### Which of the crystals of space group R3m reaches the wanted minimum direct gap

Among 10 crystals of space group R3m, the one with a minimum direct gap of 2.144 eV, within 0.060 eV, was sought by calculating one candidate after another with G0W0@PBE in VASP. Before these calculations, all structures were relaxed with PBE.

The following table gives the known mean atomic mass of each candidate.

| candidate | mean atomic mass (u) |
|---|---|
| Ti2AlNi2P | 45.18 |
| B2PN | 16.65 |
| MgGeN2 | 31.24 |
| TiSnPb2O6 | 67.70 |
| Ti2AlPt2P | 90.64 |
| VAlC2 | 25.49 |
| Ti2AlPd2P | 61.09 |
| SnPbTeS | 121.39 |
| GaBP2 | 35.62 |
| Tl3SbTe3 | 159.67 |

For crystals of space group R3m, previous results indicate that the minimum direct gap is mostly smaller when the mean atomic mass is higher, and the search made use of this. The search begins with Ti2AlPd2P, which gives a minimum direct gap of 0.793 eV. Since the result lies below the target, the next candidate has a lower mean atomic mass. It is B2PN, at 16.65 u, and it gives 2.378 eV. A linear estimate from the two latest results places the target near a mean atomic mass of 23.21 u, so VAlC2, whose mean atomic mass of 25.49 u is the closest among those remaining, is next. It gives 2.133 eV. This crystal meets the target within the tolerance and ends the search.